Using UPET 0.3.1 with PET-MAD-S 1.6, we search for the biaxial strain in the (001) plane that gives SrPd2Sb2 (I4/mmm) a density of 7.56 g/cm³, accepting any result within 0.01 g/cm³ of this value. Within the present set of calculations, the setting can take only the values -0.75, 0, +0.75 and +1.5 %, and values in between are not accessible.

We begin at 0 %, where the calculation yields 7.61 g/cm³. As the current result is too high and stretching a crystal usually lowers its density, the search continues on the side this indicates, with +0.75 %. That run gives 7.56 g/cm³. That is close enough to the target, so the search stops at this point, having taken two runs.